Dependence of the volume per atom of Al2Co (antifluorite) on share of Co replaced by Ni

This section finds the share of Co replaced by Ni giving Al2Co (antifluorite) a volume per atom of 14.80 Å³, within 0.01 Å³, using r2SCAN calculations in VASP. Runs exist for 0, 25, 50, 75 and 100 % only. Other settings are not covered.

Run 1: 25 %, result 14.76 Å³. Below target, direction unknown. Next run at 50 %: 14.80 Å³. This value meets the target within the tolerance, and the search is finished after two runs.